Here it is shown how one of 11 crystals of space group I-42d can be found with a band gap within 0.1 eV of 7.4 eV. Each calculation is made with PW91 in GPAW and covers a single candidate. The structures were not relaxed in these calculations. They had already been relaxed with PBE.

The mean atomic mass of each candidate is already known and is listed in the following table.

```json
[
  {"candidate": "AgGaS2", "mean atomic mass (u)": 60},
  {"candidate": "AlAgS2", "mean atomic mass (u)": 50},
  {"candidate": "TlCuSe2", "mean atomic mass (u)": 106},
  {"candidate": "LiBO2", "mean atomic mass (u)": 12},
  {"candidate": "ZnSiP2", "mean atomic mass (u)": 39},
  {"candidate": "AlAgSe2", "mean atomic mass (u)": 73},
  {"candidate": "InCuSe2", "mean atomic mass (u)": 84},
  {"candidate": "MgSiN2", "mean atomic mass (u)": 20},
  {"candidate": "AlCuSe2", "mean atomic mass (u)": 62},
  {"candidate": "GaCuSe2", "mean atomic mass (u)": 73},
  {"candidate": "AlAgTe2", "mean atomic mass (u)": 98}
]
```

From earlier results it is known that, for crystals of space group I-42d, the band gap is mostly smaller when the mean atomic mass is higher. This rule, which is limited to crystals of space group I-42d, is followed here.

The first candidate is AlAgS2, for which a band gap of 1.8 eV is obtained.

The value is too low. The next candidate is therefore LiBO2, whose mean atomic mass of 12 u is lower, and 7.4 eV is found for it.

With this crystal the target is reached, so no further candidates need to be calculated.